Selecting a crystal with a target effective electron mass from crystals that contain hydrogen

This section seeks, among 9 crystals that contain hydrogen, a crystal whose effective electron mass equals 0.946 mₑ to within 0.010 mₑ, with each candidate calculated in turn using LDA as implemented in GPAW. The geometries were not relaxed anew here, but taken from an earlier relaxation with PBEsol.

For each of the candidates, the band gap is known from previous calculations, as summarised in the table that follows.

```
candidate           band gap (eV)
Li2PdH4 (I4/mmm)            1.041
RbZnH2I3O (Cc)              2.711
Na2PtH4 (I4/mmm)            1.921
CsPTeH2O3 (Cm)              2.549
AgHF2 (R-3m)                1.227
Mg3H2Cl4 (I4/mmm)           3.400
BeH2 (P3_121)               6.420
Rb2ZnCdH4I6O2 (P1)          2.549
KPTeH2O3 (Cm)               2.829
```

Earlier results for crystals that contain hydrogen show that those with a larger band gap mostly have a larger effective electron mass, and this trend guides the choice of candidates.

For the first candidate, CsPTeH2O3, the result is 0.619 mₑ. This falls short of the target, and the search therefore turns to a crystal with a larger band gap, namely BeH2 (6.420 eV). Its result is 0.944 mₑ. The search concludes with BeH2, which reaches 0.944 mₑ and so meets the target of 0.946 mₑ after two runs.